For CdSe (wurtzite), we look for the pressure that brings the minimum direct gap to 0.663 eV, to within 0.007 eV, using PBEsol calculations in VASP 6.6.1. Runs can be done only at 0, 1, 2 and 4 GPa, and at no other settings.

First up is 0 GPa, giving 0.531 eV. Run one used an extreme setting, and its value was too low. That leaves settings on one side only, and 2 GPa comes next, giving 0.603 eV. The last two runs, joined by a straight line, suggest about 3.7 GPa. At 4 GPa, the nearest setting on offer, the result is 0.664 eV. Close enough to 0.663 eV, so no further runs are needed.